At what pressure does the density of ZnCdO2 (P3m1) come to 6.59 g/cm³, give or take 0.04 g/cm³? This search answers the question with AM05 calculations run in SIESTA 5.4.2. Runs are available at 0, 5, 10 and 20 GPa and at no other settings.

We begin at 20 GPa and obtain 7.10 g/cm³. The value obtained so far is too high. Since pressure raises the density, the next run uses 5 GPa, which gives 6.46 g/cm³. Fitting a straight line through the last two runs, we expect the target near 8.0 GPa. The closest setting available is 10 GPa, and there the result is 6.68 g/cm³. Since 5 GPa and 10 GPa are neighbours among the available settings and the target of 6.59 g/cm³ lies between their results, there is nothing further to try. Neither result is within the tolerance. The nearer one belongs to 10 GPa, at 6.68 g/cm³. Interpolating linearly between them, the target would be met at roughly 8.0 GPa.